We searched for the biaxial strain in the (10-10) plane at which the mean nearest-neighbour distance of Y6ScInN8 (R-3m) equals 2.39 Å to within 0.01 Å. All runs used PET-OMat-S as implemented in UPET 0.3.1. Only the settings -3, -2, -1 and 0 % can be computed.

The first run, at 0 %, gave 2.41 Å. So far the result is too high. It is known that stretching a crystal usually moves its atoms apart. The search therefore moves to -2 %. There the value is 2.37 Å.

From the last two runs, a linear estimate puts the target at about -1.0 %. The run at the nearest setting, -1 %, yielded 2.39 Å. This meets the tolerance. In total, the search required three runs.

The runs described in this section are listed below in the order of execution.

| strain (%) | mean nearest-neighbour distance (Å) |
|---|---|
| 0 | 2.41 |
| -2 | 2.37 |
| -1 | 2.39 |